The aim is to find, among 9 crystals of space group R3m that contain sulfur, a crystal whose minimum direct gap is within 0.08 eV of 1.53 eV. Each candidate is calculated in turn with HSE06 in VASP 6.6.1. Structural relaxation was carried out beforehand with PBE+D3(BJ).

For all candidates, the mean atomic mass is known beforehand and listed below.

| candidate | mean atomic mass (u) |
|---|---|
| MoTeS | 85.20 |
| Sb3AsTe5S | 111.03 |
| BiAsTe2S | 114.23 |
| Al2SeS | 41.25 |
| W3MoS8 | 75.33 |
| Bi4Te3S3 | 131.49 |
| WS2 | 82.65 |
| In2SeS | 85.17 |
| WTeS | 114.50 |

Since earlier results for crystals of space group R3m that contain sulfur show that a higher mean atomic mass mostly goes with a smaller minimum direct gap, the choice follows this trend.

The search begins with Al2SeS, with a minimum direct gap of 3.27 eV. This is too high, so a crystal with a higher mean atomic mass follows: MoTeS (85.20 u), which gives 1.84 eV. Too high. The next candidate has a higher mean atomic mass: Sb3AsTe5S, at 111.03 u, gives 0.50 eV. The search ended with no match. The guiding rule and the results so far place the mean atomic mass of the wanted crystal between 85.20 u and 111.03 u. No untried candidate lies in this interval. Closest result: MoTeS, with 1.84 eV.